**Biaxial strain in the (001) plane required for a given strain normal to the plane of BeO (P4_2/mnm)**

Calculations with PET-OMAD-S+D3(BJ) in UPET 0.3.1 determine which biaxial strain in the (001) plane brings the strain normal to the plane of BeO (P4_2/mnm) to 0.6 %, within 0.1 %. The settings at which a run can be performed are -1, -0.5, +0.5 and +1 %, and no intermediate values are available.

At -0.5 %, the first calculation yields 0.3 %. -1 % is chosen next because the value so far is too low and a crystal that is stretched in a plane usually gets thinner across it. It gives 0.6 %. With this result inside the tolerance of the target, the search is complete.